Goal: among 11 crystals of three elements, find one whose band gap is 0.55 eV within 0.07 eV. Calculations use AM05 in VASP, one crystal at a time. Before the calculations, the structures were relaxed with PBEsol. We already have the mean atomic mass for each crystal, listed below.

| candidate | mean atomic mass (u) |
|---|---|
| Zr3Ag3Au2 (Pmm2) | 123.90 |
| Ga3AlAs4 (Pm) | 66.98 |
| YAlO3 (Pnma) | 32.78 |
| Zn2CdTe3 (C222) | 104.33 |
| NiPtTe2 (R3m) | 127.24 |
| Si4GeC5 (I-4) | 24.50 |
| Ti6Ni16Ge7 (Fm-3m) | 59.82 |
| GaInO3 (R-3) | 46.51 |
| FeAsS (P2_1/c) | 54.28 |
| In2HgTe4 (I-4) | 134.38 |
| Fe6AuPt (P4/mmm) | 90.89 |

Among crystals of three elements, mean atomic mass and band gap mostly move in opposite directions: a higher mean atomic mass tends to mean a smaller band gap. This guides our choice.

For Si4GeC5, the first candidate, the band gap is 1.37 eV. Since the result is too high, the next candidate has a higher mean atomic mass: GaInO3, at 46.51 u, giving 1.77 eV. GaInO3 does not follow the rule of thumb and lands further off. The mean atomic mass is not the whole story. We go on. Since the result is too high, the next candidate has a higher mean atomic mass: Ga3AlAs4, at 66.98 u, giving 0.60 eV. That matches 0.55 eV. The search ends after three runs.